Which of the crystals of space group Imm2 has the wanted effective electron mass

This entry looks for an effective electron mass of 0.214 mₑ, to within 0.020 mₑ, among 15 crystals of space group Imm2, calculating one candidate at a time with PBEsol in VASP 6.6.1.

Known band gaps of the candidates, taken from earlier calculations:

```
candidate	band gap (eV)
HfSi2SnO8	2.85
Cd5TeSeS3	0.44
Si3Ge3N8	2.08
Y2Sc2GaIn2N7	1.19
Na3LiZn2S4	1.49
Cs3KAg4O4	1.46
AlGa2In2P5	1.21
Al3BiAsP	0.63
CaZrAl2O6	3.61
SiSnC2O8	2.23
BaSrHf2O6	3.86
Mg5ZnHg2Se4S4	1.26
Al3BiAs2	0.55
Al4BSbAs4	0.93
YAlGaN3	1.52
```

Earlier results for crystals of space group Imm2 show that those with a larger band gap mostly have a larger effective electron mass. This guides the choice among the candidates.

The search starts with HfSi2SnO8, whose effective electron mass comes out at 0.333 mₑ.

With the value too high, SiSnC2O8 comes next for its smaller band gap of 2.23 eV, and it gives 0.408 mₑ.

The result for SiSnC2O8 moved away from the target, against the rule of thumb, so band gap is not all that counts. The search goes on. With the value too high, Na3LiZn2S4 comes next for its smaller band gap of 1.49 eV, and it gives 0.225 mₑ.

Close enough to 0.214 mₑ. This crystal is the one, found after three runs.